Calculations with PBEsol in VASP 6.6.1 show at which share of Br replaced by I the lattice parameter a of CaBr2 (Pnnm) comes to 6.4972 Å, within 0.0300 Å. Only the settings 0, 12.5, 62.5, 75 and 100 % are available for runs.

At 100 %, the first run yields 7.0140 Å. The search started from an extreme setting. That run gave a value that was too high. All remaining settings therefore lie on one side. The next choice was 62.5 %, which gave 6.9071 Å.

The value moved the right way but has not reached the target. We continue to 12.5 %. It yields 6.5764 Å. By a linear estimate from the last two runs, the target lies near 1 %. The closest setting is 0 %. Its result is 6.5059 Å. This matches the target within the tolerance, so the search ends after four runs.